Among 11 crystals of space group I4/mmm that contain rubidium, one with a bulk modulus of 3.4 GPa ± 0.7 GPa is sought. Each candidate is calculated in turn, using PBEsol in VASP.

Previously calculated mean nearest-neighbour distances of the candidates are as follows.

```
candidate    mean nearest-neighbour distance (Å)
Rb2HgO2                                   2.2869
Rb                                        4.8182
Cs2RbI3                                   3.7226
Rb2MgF4                                   2.2426
CsRbIBr                                   3.6934
Rb2K2Br2O                                 2.8687
RbO2                                      1.8054
Cs2Rb2Br2O                                2.9335
Rb2PtH4                                   2.0217
Rb2NiO2                                   2.1501
Cs3Rb2I3Br2                               3.5908
```

Earlier results for crystals of space group I4/mmm that contain rubidium show that those with a larger mean nearest-neighbour distance mostly have a lower bulk modulus. This guides the choice of candidates. RbO2 is calculated first: 25.9 GPa. Above target. Cs3Rb2I3Br2, whose mean nearest-neighbour distance is larger at 3.5908 Å, gives 11.1 GPa. Linear estimate: target at mean nearest-neighbour distance ≈ 4.5197 Å. The closest remaining candidate, Rb at 4.8182 Å, gives 3.0 GPa. This crystal is the one sought. Search complete.